This section determines the pressure at which ZrHf2TiS8 (P-42m) attains a volume per atom of 17.9 Å³, with a tolerance of 0.1 Å³. All runs use LDA in VASP. Calculations can be run only at the settings 0, 2.5, 5, 7.5 and 10 GPa.

At 0 GPa, the calculation yields 18.9 Å³.

At this stage the value is too high. Because pressure lowers the volume per atom, the search moves to 2.5 GPa. The result is 18.5 Å³.

The target is still ahead. The next setting, 7.5 GPa, gives 17.8 Å³.

At 7.5 GPa, the value of 17.8 Å³ lies within the tolerance. The search ends after three runs.